Which of 10 crystals that contain tantalum has a shear modulus of 159.4 GPa, within 4.0 GPa? This is answered by calculating the shear modulus of one candidate at a time, with PET-OMat-S in UPET 0.3.1. Listed below is the volume per atom for each candidate, known from calculations carried out earlier.

```
candidate   structure  volume per atom (Å³)
TiTaCoRu         Pmmm                  14.8
TaNbO4         I4_1md                  12.2
TaSi3Ge2C2         Pm                  14.6
TiTaSi3Ge        C222                  14.9
Ta5NbC2N4        Imm2                  11.8
TaMo2          P4/mmm                  16.5
Ta2SiGe          Pmmm                  16.5
Ta2NbB2        P4/mbm                  12.8
TaNbGa6        P4/mmm                  16.1
TaW2Mo2C5       P-6m2                  10.7
```

Among crystals that contain tantalum, earlier results suggest that the shear modulus mostly falls as the volume per atom rises. The search uses this to choose the next candidate. The search begins with TiTaSi3Ge, which gives 108.3 GPa. That is below the target. The next candidate therefore has a smaller volume per atom: Ta2NbB2, at 12.8 Å³, which gives 157.9 GPa. The search stops here, since this crystal is the one that was looked for.